We have 11 crystals that contain zirconium and want one whose elastic constant C13 is 152 GPa, plus or minus 5 GPa. One candidate at a time, we calculate it with PET-OMAD-S in UPET.

Earlier calculations give us the formation energy for each candidate. They are collected here:

| candidate | structure | formation energy (eV/atom) |
|---|---|---|
| ZrPd12Si3Ge2 | P-6 | -0.6883 |
| ZrNbCN | P3m1 | -1.1953 |
| Zr4Bi4C | I4/mmm | 0.2220 |
| Zr3CN | R3c | -1.2037 |
| Zr4AlCdC2 | P-6m2 | -0.6651 |
| ZrHfC2 | P4/mmm | -0.9690 |
| ZrHf2CN2 | P3m1 | -1.6864 |
| ZrBe12 | I4/mmm | -0.1684 |
| ZrSiGe4N8 | R3m | -0.4581 |
| ZrHf4C5 | R-3m | -0.9945 |
| ZrTi6N7 | R-3m | -1.9446 |

Earlier results for crystals that contain zirconium show that those with a higher formation energy mostly have a lower elastic constant C13. That gives us a way to choose the next candidate.

For the first run we take Zr4Bi4C and get 51 GPa.

The value is below the target, so we move to ZrHf4C5, with its lower formation energy of -0.9945 eV/atom. It gives 138 GPa.

A straight line through the last two results puts the target at a formation energy of about -1.1903 eV/atom. Of the crystals left, ZrNbCN comes nearest with -1.1953 eV/atom, and it gives 129 GPa.

The rule of thumb doesn't hold for ZrNbCN: the result got further from the target, so other things matter besides the formation energy. Since that's too low, we look for a lower formation energy. For ZrHf2CN2 the formation energy is -1.6864 eV/atom, and the result is 155 GPa.

That is within the tolerance, so this crystal is the one we were looking for, found after four runs.